The task was to find which of 12 crystals of four elements had a formation energy of -1.289 eV/atom, within 0.100 eV/atom. The formation energy was calculated with PBEsol in SIESTA 5.4.2 for one candidate at a time.

The following table gives the volume per atom of the candidates, which had been calculated earlier.

```json
[
  {"candidate": "NaCu4SO3", "structure": "P3m1", "volume per atom (Å³)": 12.2},
  {"candidate": "La2YScO6", "structure": "P-3m1", "volume per atom (Å³)": 15.9},
  {"candidate": "KGaSeO", "structure": "Pmm2", "volume per atom (Å³)": 22.3},
  {"candidate": "K3Ta3B2O12", "structure": "P-62m", "volume per atom (Å³)": 13.1},
  {"candidate": "Re2MoSeO12", "structure": "P4mm", "volume per atom (Å³)": 14.2},
  {"candidate": "VCd2SbAs4", "structure": "Pmm2", "volume per atom (Å³)": 26.4},
  {"candidate": "YNb5VSn6", "structure": "Cmm2", "volume per atom (Å³)": 20.6},
  {"candidate": "TiTaW2Si4", "structure": "Pmm2", "volume per atom (Å³)": 14.9},
  {"candidate": "Hg3PbTe3Se", "structure": "P4/mmm", "volume per atom (Å³)": 27.6},
  {"candidate": "CaMn2CdBi4", "structure": "Pmm2", "volume per atom (Å³)": 25.5},
  {"candidate": "TiNbSiGe", "structure": "Pmmm", "volume per atom (Å³)": 15.6},
  {"candidate": "Ti3CoPd2Ge3", "structure": "Amm2", "volume per atom (Å³)": 14.7}
]
```

For crystals of four elements, earlier results had shown that a larger volume per atom mostly went with a higher formation energy. The next candidate was chosen with this in mind.

First, Hg3PbTe3Se was calculated, giving a formation energy of -0.192 eV/atom.

Since the result was above the target, I moved to a smaller volume per atom and took KGaSeO (22.3 Å³). This gave -1.237 eV/atom.

Since this was close enough to -1.289 eV/atom, this crystal was the one looked for and the search ended after two runs.